Here we go through 10 crystals of space group P3m1 that contain arsenic, calculating the formation energy of one at a time with r2SCAN+D3(BJ) in GPAW, until one reaches −0.51 eV/atom within 0.01 eV/atom. The volume per atom of each candidate is known from previous calculations and is given in the table.

```
candidate   volume per atom (Å³)
Al3SbAs2                    24.7
GaAlAs2                     22.6
GaIn2Sb2As                  30.3
Al4AsP3                     20.9
In2AsP                      26.6
In3AsP2                     26.2
Ga3AsP2                     21.0
Ga3AlAs4                    22.6
Al3AsP2                     21.1
SnAsBr                      28.4
```

Earlier work on crystals of space group P3m1 that contain arsenic shows that their formation energies mostly grow with their volumes per atom, so the volume per atom of a candidate is a fair guide to its formation energy.

Our first choice is Al3AsP2, with a result of −0.68 eV/atom. The result is below the target. Next is Al3SbAs2, with a larger volume per atom of 24.7 Å³, which gives −0.44 eV/atom. We need a lower value, so we choose GaAlAs2 with its smaller volume per atom of 22.6 Å³. It gives −0.51 eV/atom. The search ends here, since this crystal is the one sought.